On the choice of biaxial strain in the (001) plane for a given strain normal to the plane of Bi2S3 (Pnma)

The aim is to find the biaxial strain in the (001) plane at which the strain normal to the plane of Bi2S3 (Pnma) reaches 0.853 %, within 0.200 %. This is determined by a series of r2SCAN+D3(BJ) calculations in VASP. Calculations are available only at the following settings: -2.4, -1.2, +1.2 and +2.4 %.

A first calculation is made at -2.4 % and returns 1.780 %.

The result up to this point is too high. Given that a crystal that is stretched in a plane usually gets thinner across it, the setting -1.2 % is examined next. It gives 0.847 %. With this result inside the tolerance, the search is complete after two runs.